# Finding a crystal with a set effective electron mass among crystals that contain zirconium

Which of 9 crystals that contain zirconium has an effective electron mass of 0.34 mₑ, within 0.03 mₑ? The effective electron mass is calculated with PBEsol in CP2K, one candidate at a time. Minimum direct gap for each candidate, from earlier calculations:

```
candidate   structure  minimum direct gap (eV)
CaZrTiPbO6      F-43m                     2.44
BaZr2GeO6        Pmm2                     3.32
ZrHf3O8         P-4m2                     4.36
Zr2HfTiO8        C222                     2.96
Ca2ZrTiO6       Fm-3m                     2.40
ZrHf2GeO8          Pm                     4.05
ZrSn2N4            Pm                     0.84
BaZrO3         I4/mcm                     3.04
ZrCu2WO6          R-3                     0.56
```

In earlier results for crystals that contain zirconium, a larger effective electron mass was mostly found together with a larger minimum direct gap. This steers the choice.

1. Run 1: ZrHf2GeO8, with an effective electron mass of 0.67 mₑ.
2. That is above the target. Moved to a smaller minimum direct gap with Ca2ZrTiO6, at 2.40 eV. Result: 0.55 mₑ.
3. The value is too high, so the next pick has a smaller minimum direct gap. ZrSn2N4, with 0.84 eV, gives 0.25 mₑ.

Search closed without a match. Going by the results so far and the rule used to guide the search, the crystal sought should have a minimum direct gap between 0.84 eV and 2.40 eV, but none of the untried candidates falls in that range. Closest result: ZrSn2N4, at 0.25 mₑ.